The biaxial strain in its plane is sought at which the band gap of MoTe2 (single layer) comes to 0.919 eV, within 0.010 eV. The band gap is calculated with PBEsol in VASP 6.6.1. The admissible settings are 0, +1.2, +2.4 and +3.6 %, and no others.

The first run is at 0 % and gives 1.206 eV. Since the first run already sat at an end of the range and came out too high, every remaining candidate lies on one side of it. Next: +2.4 %. Result: 1.004 eV. The last two runs, joined by a straight line, put the target near +3.4 %. Run at +3.6 %, the closest available: 0.917 eV. This is within the tolerance, and the search ends.